**Setting the minimum direct gap of BaSrZr2O6 (P4/mmm) by varying the shear strain between [100] and [001]**

We determine the shear strain between [100] and [001] at which BaSrZr2O6 (P4/mmm) has a minimum direct gap of 3.206 eV. The tolerance is 0.010 eV. Calculations use optB86b-vdW as implemented in VASP. The crystal structures were relaxed beforehand with r2SCAN. Calculations are available only at 0, +1.8, +3.6 and +5.4 %.

At 0 %, the first calculation yields 3.341 eV.

The first run used a setting at one end of the range and gave a value that is too high. Only settings on one side remain. The next run therefore uses +3.6 %, which gives 3.211 eV.

The target, 3.206 eV, is thus met within the tolerance. In total the search took two runs.